## Finding a crystal with a chosen density of states near the Fermi level among films that contain antimony

Which of these 9 films that contain antimony has a density of states near the Fermi level of 0.547 states/eV per atom, within 0.020 states/eV per atom? We calculate the density of states near the Fermi level for one candidate at a time, using r2SCAN in the unnamed code.

Earlier calculations give us the mean nearest-neighbour distance of every candidate, listed here:

| candidate | crystal structure | film | mean nearest-neighbour distance (Å) |
|---|---|---|---|
| Ti10Ta5Bi3Sb2(110) | – | 12 Å, Sb at the surface | 2.803 |
| AlInSbN(11-20) | P3m1 | 9.7 Å | 2.109 |
| Nb2SbC(11-20) | P6_3/mmc | 8.3 Å | 2.322 |
| Y2AlRe2Sb(010) | Amm2 | 4.2 Å | 2.675 |
| ThSb2(100) | P4/nmm | 8.7 Å | 3.106 |
| CoSbS(100) | Pmn2_1 | 7.2 Å | 2.243 |
| InBSbN(11-20) | R3m | 5.4 Å | 1.824 |
| Rb2SbCl6(111) | Fm-3m | 5.8 Å | 2.720 |
| GeSb2Te4(10-11) | R-3m | 3.8 Å | 2.904 |

Earlier results for films that contain antimony show that those with a larger mean nearest-neighbour distance mostly have a higher density of states near the Fermi level. We use this to guide our choice.

We start with Nb2SbC(11-20). Its density of states near the Fermi level comes out as 0.579 states/eV per atom. To bring the value down, we go to a crystal with a smaller mean nearest-neighbour distance: CoSbS(100), at 2.243 Å. This gives 0.554 states/eV per atom. This is the one we were after, with the target of 0.547 states/eV per atom met, and the search ends after two runs.